We look for the biaxial strain in the plane normal to [001] that brings the pressure of TiO2 (rutile) to -1.8 GPa (tolerance 0.2 GPa), using PBE in the unnamed code. Runs are possible only at +0.6, +1.2, +1.8, +2.4 and +3 %.

Starting at +3 %, the calculation returns -5.8 GPa.

Because stretching a crystal lowers the pressure in it, a value that is too low calls for a step toward +1.8 %. That run yields -3.7 GPa.

The linear estimate from the last two runs is about +0.71 %. We run at +0.6 %, the closest available setting, and get -1.3 GPa.

The target lies between the results at +0.6 % and +1.8 %, so the next run uses +1.2 %, between the two. It gives -2.5 GPa.

The search ends without a match. The target of -1.8 GPa lies between the results for +0.6 % and +1.2 %, two neighbouring settings, yet both miss by more than the tolerance. +0.6 % comes closest and gives -1.3 GPa. Linear interpolation puts the target at about +0.85 %.